We want the share of Ta replaced by W at which TaB2 (P6/mmm) has a lattice parameter a of 3.0083 Å. A deviation of up to 0.0040 Å is acceptable. The calculations use PBEsol in GPAW 26.7.0. Runs are available only at 0, 33.3, 66.7 and 100 %.

At 33.3 %, the first run yields 3.0599 Å.

The value lies above the target. One point does not fix the direction. So we try 66.7 % next, which gives 3.0525 Å.

We moved in the right direction, but too little. The next setting, 100 %, goes further. The result is 3.0103 Å.

The result is close enough to 3.0083 Å. The search is complete after three runs.